We look for the biaxial strain in the (0001) plane that brings the volume per atom of SiO2 (P3_221) to 12.46 Å³, allowing a deviation of 0.05 Å³. The runs are PBEsol calculations carried out in VASP. Here the available settings are -2, -1, 0, +1 and +2 %, and results exist for no others.

Starting at +1 %, the result is 13.14 Å³. The result up to now is too high. It is known that stretching a crystal usually gives it more volume, so the setting should be changed in that sense, and we therefore try 0 %, obtaining 12.90 Å³. A linear estimate based on the last two runs gives about -1.8 %. The nearest possible setting, -2 %, yields 12.44 Å³. This is within the tolerance, so the search ends here after three runs.